**Search over pressure for a target mean nearest-neighbour distance of Si7Ge4C3 (Imm2)**

I searched for the pressure that gave Si7Ge4C3 (Imm2) a mean nearest-neighbour distance of 2.090 Å within 0.003 Å, calculating each setting with LDA in CP2K. Only the settings 0, 2.5, 5 and 10 GPa were available for runs, so I could not check anything in between.

My first run was at 2.5 GPa. It gave 2.102 Å.

With the result too high, I used the fact that pressure usually brings the atoms closer together to pick the side of the next step. 5 GPa gave 2.089 Å.

Since that was close enough to 2.090 Å, no further runs were needed.